## Identifying a crystal with a specified volume per atom among crystals that contain gallium

Calculations with PET-OMAD-S in UPET 0.3.1 were used to find which of 11 crystals that contain gallium has a volume per atom of 9.6 Å³, within 0.6 Å³. We calculated one candidate at a time. The following table lists the mean atomic mass, which is known for every candidate.

```
candidate,structure,mean atomic mass (u)
GaMo6As,Pm-3,90.04
Sc3Ga2N5,C2/m,34.43
Ga4AsN3,Pmm2,49.48
TiGaN2,P4/mmm,36.40
AlGa6InN8,P-42m,42.01
GaIn2As3,P3m1,87.35
LiGaC,half-Heusler,29.56
Ga7BP8,Pm,46.67
Ga2InBiP2,P3m1,87.53
ScAl2GaB2N6,Cm,22.86
Ga3As2P,Pmn2_1,65.00
```

For crystals that contain gallium, earlier results indicate that the volume per atom is mostly larger where the mean atomic mass is higher. The choice of candidates follows this trend. The first candidate was Sc3Ga2N5, with a volume per atom of 10.5 Å³. To lower the result, the next candidate needed a lower mean atomic mass. LiGaC, with 29.56 u, gave 10.0 Å³. It is therefore the crystal that was looked for. The search required two runs.